There are 12 films that contain aluminium to choose from. We look for one with a band gap of 2.7 eV, within 0.1 eV, calculating one candidate at a time with PBEsol in the unnamed plane-wave code.

Earlier calculations give the mean nearest-neighbour distance of every candidate. These values are collected in the following table.

| candidate | crystal structure | film | mean nearest-neighbour distance (Å) |
|---|---|---|---|
| BaAl4(100) | I4/mmm | 13.6 Å | 2.82 |
| GaAlN2(11-20) | R3m | 9.4 Å | 1.86 |
| AlBiO3(11-20) | R3c | 10.7 Å | 1.94 |
| Al2GaAs3(11-20) | P3m1 | 10.0 Å | 2.44 |
| YAlInN3(11-20) | P3m1 | 8.1 Å | 2.05 |
| Sc4AlGaN6(010) | C2/m | 9.2 Å | 2.05 |
| Al3InN4(11-20) | P3m1 | 6.4 Å | 1.86 |
| Al2SbP(11-20) | P3m1 | 10.2 Å | 2.42 |
| AlN(10-10) | wurtzite | 10.8 Å | 1.84 |
| AlIn4Sb2P3(11-20) | R3m | 4.3 Å | 2.50 |
| TaAlCo2(110) | Heusler | 8.3 Å | 2.46 |
| Al2Ru(10-10) | CdI2 type | 4.9 Å | 2.45 |

Among films that contain aluminium, a larger mean nearest-neighbour distance has in earlier results mostly gone together with a smaller band gap. The search draws on this tendency.

The first candidate is GaAlN2(11-20). Its band gap comes out as 2.0 eV.

Since the value is too low, the next candidate should have a smaller mean nearest-neighbour distance. For AlN(10-10) (1.84 Å), the result is 2.7 eV.

This meets the target of 2.7 eV within the tolerance. The crystal sought has been found after two runs.